Ga2In2Se3S (P3m1): finding the biaxial strain in the (0001) plane that gives a chosen minimum direct gap

Which biaxial strain in the (0001) plane puts the minimum direct gap of Ga2In2Se3S (P3m1) at 0.329 eV, within 0.030 eV? Calculations with PBEsol in GPAW settle it. All structures had been relaxed with r2SCAN+D3(BJ) before these runs. Runs are only available at -2, -1, 0, +1 and +2 %.

At 0 % the result is 0.609 eV. Too high. With one point the direction is unclear, so a second run at +2 % gives 0.326 eV. That is close enough, so the search stops after two runs.